Searching crystals that contain caesium for a target band gap

Which of 8 crystals that contain caesium has a band gap of 2.18 eV, within 0.10 eV? The band gap is calculated for one candidate at a time with r2SCAN+D4 in VASP 6.6.1. All structures were taken from an earlier relaxation with PBE.

The mean atomic mass of each candidate is known in advance and given below.

| candidate | structure | mean atomic mass (u) |
|---|---|---|
| Cs3Tl2Cl5 | P4/mmm | 98 |
| Cs6Cl4O | R-3c | 87 |
| Cs6I4O | R-3c | 120 |
| Cs3Rb2Cl5 | P4/mmm | 75 |
| Cs3Ag2Cl5 | P4/mmm | 79 |
| Cs6Br4O | R-3c | 103 |
| Cs3K2Cl5 | P4/mmm | 65 |
| CsAu | CsCl type | 165 |

The choice follows a trend from earlier results for crystals that contain caesium: where the mean atomic mass is higher, the band gap is mostly smaller.

We begin with Cs3Tl2Cl5. Its band gap comes out as 4.06 eV.

The result lies above the target. A crystal with a higher mean atomic mass comes next, Cs6I4O (120 u), and gives 2.23 eV.

That matches the target of 2.18 eV, and the search among the crystals stops here.